Which of 13 crystals that contain nitrogen has an elastic constant C33 of 92.49 GPa, within 20.00 GPa? To find out, the elastic constant C33 was calculated for one candidate after another with PET-OMat-S in UPET. The following table shows the volume per atom of each candidate, which was obtained in earlier calculations.

```
candidate         volume per atom (Å³)
Al4InAs4N (R3m)                   21.8
ZrMo5N6 (P-3m1)                   10.4
YSc2Al2N5 (R-3m)                  10.9
ScGaInN3 (P3m1)                   11.5
Nb3CN2 (I4/mmm)                   11.3
Ti3CrN4 (P-6m2)                    9.4
AlMoN2 (P3m1)                     11.3
AlW2N (P6_3/mmc)                  12.9
Ba3Sr3V2N6 (P-6)                  23.0
Ti4V2CN (P-3m1)                   13.1
Hf2Nb3N5 (R-3m)                   11.3
AlInB2N4 (P3m1)                    9.4
TiWN (P3m1)                       12.3
```

Earlier results for crystals that contain nitrogen show that those with a larger volume per atom mostly have a lower elastic constant C33, and this was used to guide the choice of candidates.

For the first candidate, ZrMo5N6, the elastic constant C33 is 400.63 GPa.

As this is too high, a crystal with a larger volume per atom was needed, and Al4InAs4N, at 21.8 Å³, gives 153.83 GPa.

Since the result is too high, I moved to Ba3Sr3V2N6, whose volume per atom is larger at 23.0 Å³, and this gives 95.11 GPa.

As this falls within the tolerance, this crystal is the one sought, and no further crystals were examined.